Target: a maximum zone-centre phonon frequency without LO shift of 264 cm⁻¹, within 3 cm⁻¹, among 16 crystals that contain iron. Each candidate is calculated separately with EAM in LAMMPS.

From earlier calculations, the volume per atom of each candidate is already known:

```
candidate	structure	volume per atom (Å³)
Fe7Co4Ni3	P4mm	11.44
Fe3Co2Pt	P-3m1	11.47
FeCo7	Cmm2	11.15
Fe3Ni7PdPt	Pmmm	11.66
Fe4Pd3	R-3m	13.20
Fe2Ni3	P-3m1	10.92
Fe6CoNi	Amm2	11.60
Fe3Co3Ni4Pd2	Cm	11.88
Fe2Co2NiPd	P4/mmm	11.90
Fe2CoNi	R3m	11.33
Fe3Co8Pd	P2/m	11.65
Fe3CoPd8	P2/m	13.78
Fe6CoPt5	P4/mmm	12.51
Fe5Ni2Pt3	P4/mmm	12.14
Fe4CoNiPd2	R3m	12.31
Fe2Ag3Pd3	P4mm	14.95
```

Earlier results for crystals that contain iron show that those with a larger volume per atom mostly have a lower maximum zone-centre phonon frequency without LO shift. That guides which candidate to try.

Candidate 1 is Fe5Ni2Pt3, with a maximum zone-centre phonon frequency without LO shift of 302 cm⁻¹. That's too high, so next is a crystal with a larger volume per atom: Fe4Pd3, at 13.20 Å³. It gives 251 cm⁻¹. The last two results, joined by a straight line, point to a volume per atom of about 12.93 Å³. Among the candidates left, Fe6CoPt5 is nearest, with 12.51 Å³, and gives 258 cm⁻¹. That's too low, so next is a crystal with a smaller volume per atom: Fe4CoNiPd2, at 12.31 Å³. It gives 265 cm⁻¹. So this crystal is the one, and no further candidates need checking.